Finding a target elastic constant C33 among crystals with the wurtzite structure

Among 12 crystals with the wurtzite structure, we look for one that reaches an elastic constant C33 of 470 GPa, within 20 GPa, calculating each candidate with SevenNet-l3i5 in SevenNet.

For each candidate, the volume per atom is already known from earlier calculations:

| candidate | volume per atom (Å³) |
|---|---|
| InAs | 29.55 |
| SiSn | 28.22 |
| BN | 5.96 |
| MgTe | 34.53 |
| SiC | 10.50 |
| InSb | 36.58 |
| GeSn | 29.15 |
| CdTe | 36.40 |
| CdSe | 29.98 |
| InP | 26.46 |
| CuI | 27.87 |
| InN | 16.11 |

Earlier results for crystals with the wurtzite structure guide the search. In these crystals, the elastic constant C33 is mostly lower when the volume per atom is larger.

1. For CdTe, the first candidate, the calculated elastic constant C33 is 60 GPa.
2. This is too low, so the next candidate has a smaller volume per atom: InN, with 16.11 Å³. It gives 215 GPa.
3. The result lies below the target. We therefore turn to BN, whose volume per atom of 5.96 Å³ is smaller, and obtain 825 GPa.
4. Joining the last two results by a straight line, we expect the target at a volume per atom of about 11.87 Å³. SiC, at 10.50 Å³, lies nearest and gives 460 GPa.

That matches the target of 470 GPa, and the search stops after four runs.